This section determines the pressure at which Pd (Pm-3m) has a volume per atom of 16.84 Å³, within 0.05 Å³, using PBE in the unnamed plane-wave code. Runs are restricted to -2, -1, 0, 0.3, 0.7, 1.5, 3, 5, 7.5 and 10 GPa, and no intermediate settings can be computed.

At 0 GPa, the first run gives 17.89 Å³.

It is known that pressure lowers the volume per atom. As the current value is too high, the next setting is 0.7 GPa, and it gives 17.77 Å³.

A straight line through the last two runs reaches the target at about 6.12 GPa. The nearest available setting is 5 GPa, which gives 17.21 Å³.

From a linear estimate through the last two runs, the target lies at about 7.84 GPa. The closest setting, 7.5 GPa, gives 16.93 Å³.

Moving further in the same direction, to 10 GPa, yields 16.68 Å³.

Here no available setting meets the tolerance. The target of 16.84 Å³ falls between the results for the adjacent settings 7.5 GPa and 10 GPa. The closest result is 16.93 Å³, from 7.5 GPa. On a straight line between the two, the target would lie at about 8.40 GPa.